Biaxial strain in the (001) plane needed to reach a target volume per atom in SF6 (Im-3m)

We look for the biaxial strain in the (001) plane at which the volume per atom of SF6 (Im-3m) equals 14.457 Å³, allowing a tolerance of 0.040 Å³. The answer comes from calculations with rev-vdW-DF2 in VASP. Keep in mind that runs exist only for 0, +1, +2 and +3 %, so the answer must be one of these settings.

We begin at 0 %, where the calculation gives 13.668 Å³.
Because stretching a crystal usually gives it more volume, a result that is too low tells us which side to search on. The next run uses +1 % and gives 13.931 Å³.
A linear estimate from the last two results puts the target near +3.0 %. We run the closest available setting, +3 %, and obtain 14.475 Å³.
This meets the target within the tolerance, and the search stops after three runs.